The target is a mean nearest-neighbour distance of 1.9292 Å for LiNbO3 (R3c), with a tolerance of 0.0009 Å. The setting to be varied is the pressure. All runs use PBE in SIESTA. Only the settings 0, 1.5, 3 and 6 GPa can be computed. Values between them are not available.

The first setting is 0 GPa. It gives 1.9339 Å. So far the result is too high. It is known that pressure usually brings the atoms closer together. The search therefore moves to 1.5 GPa. The value there is 1.9290 Å. The result is close enough to 1.9292 Å. The search is complete after two runs. If we interpolate between the runs, exactly 1.9292 Å corresponds to about 1.44 GPa.